## Minimum direct gap of Zn2AsI (R3m) as a function of biaxial strain in the (0001) plane

At which biaxial strain in the (0001) plane does Zn2AsI (R3m) reach a minimum direct gap of 0.289 eV, within 0.005 eV? This is determined by calculations with WC in SIESTA. The data set contains runs at -1, 0, +1 and +2 % and at no other settings.

The first run, at 0 %, gives 0.321 eV. Since the result exceeds the target and one run cannot show the trend, -1 % is tried next. Result: 0.389 eV. The last step moved away from the target. The next run is on the other side, at +1 %, and gives 0.300 eV. Right direction, insufficient step. Next run at +2 %: 0.276 eV. No setting reaches the target. +1 % and +2 % are neighbouring settings whose results bracket 0.289 eV, but neither lies within the tolerance. The closest is +1 %, with 0.300 eV. Linear interpolation between the two results reaches 0.289 eV at about +1.5 %.